Searching crystals of space group P4/mmm for a crystal with a given effective electron mass

This report follows a search among 12 crystals of space group P4/mmm. The target is an effective electron mass of 0.42 mₑ within 0.02 mₑ, and we calculate each candidate with WC in SIESTA. We relax the crystal structures with PBE before these calculations.

Earlier calculations give the band gap for each candidate, as the table lists.

```json
[
  {"candidate": "Ba2ZrPbO6", "band gap (eV)": 0.93},
  {"candidate": "Ba2TaGaO6", "band gap (eV)": 1.12},
  {"candidate": "BaCaHf2O6", "band gap (eV)": 3.46},
  {"candidate": "Sr2ZrTiO6", "band gap (eV)": 2.24},
  {"candidate": "Ba2ZrSnO6", "band gap (eV)": 2.67},
  {"candidate": "BaCaSn2O6", "band gap (eV)": 0.54},
  {"candidate": "BaCaZr2O6", "band gap (eV)": 3.07},
  {"candidate": "Ba2NbInO6", "band gap (eV)": 0.35},
  {"candidate": "HfTiPb2O6", "band gap (eV)": 1.66},
  {"candidate": "ZrSnPb2O6", "band gap (eV)": 2.03},
  {"candidate": "Ba4Hf5PbO15", "band gap (eV)": 3.25},
  {"candidate": "Ba2TaInO6", "band gap (eV)": 0.85}
]
```

Among crystals of space group P4/mmm, a larger band gap mostly goes with a larger effective electron mass, according to earlier results. The search uses this to pick candidates.

First we calculate BaCaHf2O6 and obtain 0.47 mₑ.

We are above the target and move to a smaller band gap: Ba4Hf5PbO15, at 3.25 eV, yields 1.02 mₑ.

Ba4Hf5PbO15 does not follow the rule of thumb: its result moves away from the target. Other factors besides band gap play a part, and we keep searching. To bring the value down, we take BaCaSn2O6, a crystal with a smaller band gap of 0.54 eV. The result is 0.14 mₑ.

The linear estimate through the last two points is a band gap of 1.40 eV. The nearest candidate still open is HfTiPb2O6, with 1.66 eV. The result is 0.75 mₑ.

A linear estimate from the last two results suggests a band gap of roughly 1.05 eV. The closest remaining candidate is Ba2TaGaO6, with 1.12 eV, whose calculation yielded 0.42 mₑ.

This crystal meets the criterion, and the search closes.